Which of 10 crystals of two elements has a density of 6.1 g/cm³, within 0.2 g/cm³? We calculate the density for one candidate at a time with PBEsol in Quantum ESPRESSO.

Below, the candidates are listed with their known mean atomic mass.

| candidate | structure | mean atomic mass (u) |
|---|---|---|
| Si3Sb4 | P6_3/m | 81.61 |
| Cu3Ag2 | R-3m | 81.28 |
| YN | rock salt | 51.46 |
| CoAu | P4/mmm | 127.95 |
| GaRh | P2_13 | 86.32 |
| Ti3Al | Pmmn | 42.65 |
| Cu2Ge | antifluorite | 66.57 |
| AuSn3 | Cu3Au type | 138.28 |
| NaS | P-62m | 27.52 |
| AlSb | wurtzite | 74.37 |

Earlier results for crystals of two elements show that those with a higher mean atomic mass mostly have a higher density. This guides the choice of the next candidate.

1. We start with NaS and obtain a density of 2.1 g/cm³.
2. We need a higher value and therefore a higher mean atomic mass. The next candidate, Cu2Ge (66.57 u), yields 7.6 g/cm³.
3. Drawing a straight line through the last two results gives a mean atomic mass of about 55.92 u for the target. Next, then, is YN (51.46 u), with 6.0 g/cm³.

The search ends with this crystal, which meets the target after three runs.